## Finding the biaxial strain in the (001) plane that gives TiAlNi2 (Heusler) the wanted in-plane stress

This memo tracks a search on TiAlNi2 (Heusler). The biaxial strain in the (001) plane is varied until the in-plane stress is 1.481 GPa within 0.300 GPa. All runs use LDA in VASP 6.6.1. We can run at -1.6, -0.8, +0.8 and +1.6 % and at no other setting.

At +1.6 %, the first calculation gives 3.294 GPa.

It is known that more stretching needs more tensile stress. The value is too high, so +0.8 % is the next setting. It gives 1.620 GPa.

This is within the tolerance. The search ends after two runs.